Target: a density of 6.1 g/cm³, within 0.2 g/cm³, among 11 crystals that contain oxygen. Candidates were calculated one by one with MACE-MPA-0 in MACE.

Each candidate's mean atomic mass, already known, is given below.

\begin{tabular}{lrr}
\hline
candidate & structure & mean atomic mass (u) \\
\hline
SrLa4PbO8 & Amm2 & 69.9 \\
Zr4O & Pm-3m & 76.2 \\
La2YAlO6 & Fm-3m & 49.0 \\
CsKBrNO8 & I-4m2 & 32.8 \\
SrHfCO & R3m & 73.5 \\
SiGe3O8 & P1 & 31.2 \\
Hg2Ru2O7 & Fd-3m & 65.0 \\
TiNbO4 & P-4m2 & 34.1 \\
La3YAl4O12 & Im-3m & 40.3 \\
Sr2TiSnO6 & P4/mbm & 43.8 \\
LiNiO2 & I4\_1/amd & 24.4 \\
\hline
\end{tabular}

For crystals that contain oxygen, earlier results show that a higher mean atomic mass mostly goes with a higher density. The choice of candidate follows this. For Hg2Ru2O7, the first candidate, the density is 8.5 g/cm³. The result is above the target, so we moved to Sr2TiSnO6, whose mean atomic mass is lower at 43.8 u. It gives 5.6 g/cm³. From the last two runs, a linear estimate points to a mean atomic mass of about 47.5 u. La2YAlO6, with 49.0 u, is closest among the rest and yields 6.2 g/cm³. This is the crystal sought, so the search ends here.